In this protocol the maximum zone-centre phonon frequency without LO shift of 14 crystals that contain palladium is calculated one crystal after the other with EAM in LAMMPS until one of them reaches 174 cm⁻¹ within 5 cm⁻¹.

To guide the search, we use the mean atomic mass, which is known for each candidate and is shown below.

```
candidate	mean atomic mass (u)
FeCo2Pd (P-6m2)	70.0
Fe2Pd (C2/c)	72.7
Co3Ni2Pd3 (Pmm2)	76.7
FeNi4Pd2Pt (Pmm2)	87.3
FePd3 (P4/mmm)	93.8
FeNiPdPt (Pmmm)	104.0
CoNi2Pd2 (R3m)	77.8
FeCoPd (P3m1)	73.7
Co3Pd2 (I4/mmm)	77.9
Au5Pd3 (P4mm)	163.0
Ag2Pd7 (P-31m)	106.7
Fe3Co4Pd (Pm)	63.7
Fe3CoNi7Pd (Pmm2)	62.0
Co3PdPt2 (P3m1)	112.2
```

Since earlier results for crystals that contain palladium show a lower maximum zone-centre phonon frequency without LO shift mostly accompanying a higher mean atomic mass, this relation serves as a guide in the search. As the first candidate we take FeNiPdPt. Its maximum zone-centre phonon frequency without LO shift comes out at 254 cm⁻¹. The result is above the target, so we continue with Au5Pd3, a candidate with a higher mean atomic mass (163.0 u), and obtain 175 cm⁻¹. The crystal therefore matches the target within the tolerance and is the one the search was looking for.